# Adjusting the biaxial strain in the (110) plane to obtain a target in-plane stress for ZrW2 (cubic Laves)

Calculations with PBEsol in GPAW were used to establish the biaxial strain in the (110) plane at which ZrW2 (cubic Laves) attained an in-plane stress of 3.41 GPa, with a tolerance of 0.40 GPa. The grid of settings comprised -1, -0.5, +0.5 and +1 % only.

Starting at −1 %, we obtained −3.72 GPa.

The value obtained so far was too low. Since more stretching needs more tensile stress, the next run used −0.5 %, which gave −1.84 GPa.

From the last two points, a linear estimate put the target at roughly +0.90 %. The closest setting, +1 %, was used next and gave 3.54 GPa.

The value was within the tolerance, and the search was complete after three runs.